Which biaxial strain in the plane normal to [111] brings the pressure of Rh (fcc) to 11.5 GPa, within 0.5 GPa? Calculations with PBEsol in the unnamed plane-wave code can answer this. The available settings are limited to -2.5, -2.08, -1.67, -0.83, -0.42, +0.42, +0.83, +1.25 and +1.67 %, so the answer has to be taken from among these.

At -2.5 %, the calculation gives 12.5 GPa. Because stretching a crystal lowers the pressure in it, and the current value is too high, the appropriate next step is -0.83 %. The run there gives 3.7 GPa. Since the target is bracketed by -2.5 % and -0.83 %, I tried -1.67 %, which lies between them, and obtained 8.0 GPa. The next setting, -2.08 %, lies between -2.5 % and -1.67 %, whose results bracket the target. It gave 10.2 GPa. The target of 11.5 GPa falls between the results obtained at the neighbouring settings -2.5 % and -2.08 %. Neither is within the tolerance, so no setting is found. The closest result is the one for -2.5 %, namely 12.5 GPa. A linear estimate between the two points gives about -2.32 %.